Which of 12 crystals of space group P-3m1 has a longitudinal speed of sound of 7.336 km/s, within 0.200 km/s? Candidates are calculated one after another with HSE06, run in the unnamed plane-wave code. Earlier calculations give the following values of volume per atom for the candidates.

| candidate | volume per atom (Å³) |
|---|---|
| ZrTiC2 | 11.5 |
| TiAlWC | 13.3 |
| BaCaLi2Bi2 | 29.3 |
| Nb2VC3 | 10.3 |
| La2Se3 | 30.2 |
| TaMo3N4 | 10.0 |
| AlAg | 17.0 |
| AlCo2Ge2 | 13.0 |
| WMo3N4 | 9.8 |
| Al3Co2 | 13.2 |
| ZrTaC2 | 11.9 |
| BaSrO2 | 18.6 |

Among crystals of space group P-3m1, a larger volume per atom has mostly gone with a lower longitudinal speed of sound in earlier results. The choice is guided by this.

A first calculation, for ZrTiC2, gives 9.145 km/s.

Since the last value exceeds the target, a candidate with a larger volume per atom is chosen. AlAg (17.0 Å³) gives 4.316 km/s.

Linear estimate: a volume per atom of about 13.6 Å³. Nearest remaining candidate: TiAlWC, at 13.3 Å³. Result: 6.560 km/s.

From a straight line through the two latest results, a volume per atom of about 12.0 Å³ is expected to meet the target. ZrTaC2, with 11.9 Å³, is nearest among the remaining ones. Result: 7.501 km/s.

This crystal is the one sought, and the search ends.